### Which of the crystals that contain zirconium has the wanted Fermi velocity

The task is to find which of 11 crystals that contain zirconium has a Fermi velocity of 5.617 ×10⁵ m/s, within 0.200 ×10⁵ m/s. The Fermi velocity is calculated for one candidate at a time with PBE in VASP.

For each candidate, the volume per atom is already available from earlier calculations. The values are as follows.

| candidate | volume per atom (Å³) |
|---|---|
| ZrTiC2 (R-3m) | 11.643 |
| ZrWGe (P3m1) | 18.938 |
| Zr3Cd (Cu3Au type) | 22.191 |
| Zr2HfIn (Heusler) | 22.218 |
| ZrInNiAu (P4mm) | 18.625 |
| ZrCdCu2 (Heusler) | 16.506 |
| ZrWSi2 (P-6m2) | 17.494 |
| ZrTaCN (R3m) | 11.757 |
| ZrNbCN (P4/mmm) | 11.797 |
| ZrCu2Hg (Heusler) | 16.481 |
| ZrHfZn2 (P4mm) | 18.654 |

Earlier results for crystals that contain zirconium show that those with a larger volume per atom mostly have a lower Fermi velocity. This guides which candidate to try next.

The first candidate is Zr3Cd, and its Fermi velocity comes out as 2.712 ×10⁵ m/s.

The result is below the target. We move to a crystal with a smaller volume per atom, ZrCu2Hg at 16.481 Å³, and obtain 5.523 ×10⁵ m/s.

Since this matches 5.617 ×10⁵ m/s within the tolerance, the search ends with this crystal.